## Determination of the biaxial strain in the (001) plane at which Si4Sn (I-4m2) attains a prescribed density

This problem asks for the biaxial strain in the (001) plane that brings the density of Si4Sn (I-4m2) to 3.37 g/cm³, within 0.01 g/cm³. Each run is a PBEsol calculation in CP2K. The settings for which runs can be made are limited to -2, -1, 0, +1 and +2 %. Values between or beyond these cannot be calculated.

At 0 %, the first calculation yields 3.33 g/cm³. It is known that stretching a crystal usually lowers its density. As the value so far is too low, the next setting lies on the side this indicates, and the run at −2 % gives 3.41 g/cm³. A linear estimate from the last two results places the target at about −1.0 %. The closest setting available, −1 %, gives 3.37 g/cm³. This result is acceptable within the tolerance, which ends the search.